Which of these 11 crystals of space group I4/mcm has a density of 7.8 g/cm³, within 0.2 g/cm³? To answer that, the candidates were calculated one at a time with LDA in Quantum ESPRESSO. The mean atomic mass of every candidate was known beforehand. Here it is:

```
candidate  mean atomic mass (u)
Ta2Si                    129.99
InTlSe2                  119.29
SrTiO3                    36.70
AlInSe2                   74.94
V5SiB2                    38.05
Al2Cu                     39.17
Li2Au                     70.28
AlInTe2                   99.25
InTlTe2                  143.60
ZrPb3O5                   88.09
LaAlO3                    42.78
```

A helpful pattern from earlier work on crystals of space group I4/mcm is that those with a higher mean atomic mass mostly have a higher density. We can use that to decide which candidate to try.

I started with Ta2Si, which gives 13.9 g/cm³. The result is above the target. I therefore moved to a crystal with a lower mean atomic mass, namely Al2Cu (39.17 u), which gives 4.6 g/cm³. A linear estimate from the last two runs gives a mean atomic mass of roughly 70.42 u. The nearest crystal still available is Li2Au (70.28 u), with a result of 7.0 g/cm³. The last two results, joined by a straight line, reach the target at a mean atomic mass near 80.65 u. AlInSe2 is the nearest remaining candidate, at 74.94 u, and comes out at 5.5 g/cm³. This time the rule of thumb failed: AlInSe2 ended up further from the target. Clearly there is more to it than the mean atomic mass, but the search continues. Since the value falls short, the next candidate is InTlSe2, whose mean atomic mass of 119.29 u is higher. The result is 7.7 g/cm³. This is close enough to the target of 7.8 g/cm³, so the search ends here, after five runs.